# Finding the strain along [010] under uniaxial stress that gives NbAlO4 (C2/m) the wanted volume per atom

The goal is a volume per atom of 11.768 Å³ for NbAlO4 (C2/m), within 0.006 Å³. We vary the strain along [010] under uniaxial stress and calculate each setting with r2SCAN+D3(BJ) in the unnamed plane-wave code. The workflow accepts only -0.75, 0, +0.75 and +1.5 % as settings, so the answer has to come from this list.

We begin with 0 %, which gives 11.682 Å³. So far the result is too low. We know that stretching a crystal usually gives it more volume, so the next run uses +0.75 % and gives 11.724 Å³.

A straight line through the last two points meets the target at roughly +1.54 %. At +1.5 %, the nearest setting, we get 11.767 Å³. This meets the target of 11.768 Å³ within the tolerance, which ends the search after three runs.